Which of the crystals that contain gallium has the wanted effective electron mass

Question: which of 9 crystals that contain gallium has an effective electron mass of 0.15 mₑ, within 0.02 mₑ? The effective electron mass is calculated with r2SCAN in VASP 6.6.1, one candidate at a time. Structures were relaxed with PBE before these calculations. Band gap for each candidate, from earlier calculations:

| candidate | structure | band gap (eV) |
|---|---|---|
| YGaBN3 | P3m1 | 1.537 |
| GaIn3O6 | R3 | 1.729 |
| LuAlGa2O6 | R3 | 3.959 |
| GaBi3O6 | R3 | 2.530 |
| GaBiO4 | P3_121 | 1.331 |
| Y2GaInN4 | Cm | 1.210 |
| GaAl3N4 | P3m1 | 3.711 |
| AlGa4P4N | Cm | 0.752 |
| AlGaCu2O4 | Pnnm | 1.635 |

Earlier results for crystals that contain gallium show that a larger band gap mostly goes with a larger effective electron mass. This guides the choice.

First candidate: GaAl3N4, with 0.28 mₑ. That is too high. So the next candidate has a smaller band gap: GaBi3O6, with 2.530 eV. It gives 1.28 mₑ. For GaBi3O6, the value moved the wrong way. The band gap is not the only factor. The search goes on. Since the value exceeded the target, the next candidate had a smaller band gap. This was Y2GaInN4 (1.210 eV), which gave 0.16 mₑ. That matches 0.15 mₑ. Search done after three runs.